**Finding the share of N replaced by P that gives WN2 (P-6m2) a chosen shear modulus**

The task is to find the share of N replaced by P at which WN2 (P-6m2) has a shear modulus of 90.94 GPa, within 4.00 GPa. Calculations with PBEsol, run in the unnamed plane-wave code, provide the answer. The available runs cover 0, 25, 50, 75 and 100 % and nothing in between.

The first run, at 25 %, gives 162.91 GPa. That is too high, and a single run does not show which way to go, so a second run follows at 0 %. It gives 240.37 GPa. Drawing a straight line through the last two points puts the target near 48 %. The closest setting we can use is 50 %, and it yields 150.56 GPa. A linear estimate from the last two results points to about 83 %. We run the nearest available setting, 75 %, and get 93.25 GPa. With the target reached within the tolerance, no further runs are needed. In total the search took four runs.